To find which of 11 crystals that contain titanium has a density of 5.98 g/cm³, within 0.20 g/cm³, we run PET-OMAD-S calculations in UPET on one candidate at a time. The mean atomic mass of every candidate is already known:

```
candidate                  mean atomic mass (u)
TiSnO3 (cubic perovskite)                  42.9
Hf3TiH8 (I4/mmm)                           49.3
TiRuMo2CN (Imm2)                           61.1
Ti3AlGe (Pm-3m)                            48.6
TiZnPd2 (P4/mmm)                           81.5
ZrTiSi2 (Pmc2_1)                           48.8
TiVMoN3 (P3m1)                             39.5
Ti3NbSi2C2 (Pmm2)                          39.6
Ti6AlSiC4 (P-6m2)                          32.5
Ti2SiGe (Immm)                             49.1
TiGa5Co (P4/mmm)                           65.1
```

We can use a trend from earlier results: in crystals that contain titanium, a higher mean atomic mass usually comes with a higher density.

First comes Ti6AlSiC4: 4.47 g/cm³.

Too low. We pick a crystal with a higher mean atomic mass, TiSnO3 (42.9 u), and get 6.02 g/cm³.

So this is the crystal we wanted, found after two runs.